Which strain along [100] under uniaxial stress gives Si3Ge (C2/m) a mean nearest-neighbour distance of 2.418 Å, within 0.001 Å? Runs with GFN1-xTB in tblite are used to find it. Runs are available only at -1.5, -0.75, 0, +0.75 and +1.5 %.

The first setting is 0 %. It gives 2.430 Å.

The last result was too high. The next setting was chosen on the side indicated by a known effect. That effect is that stretching a crystal usually moves its atoms apart. With -1.5 %, the value is 2.418 Å. The search finished after two runs. The last result is within the tolerance.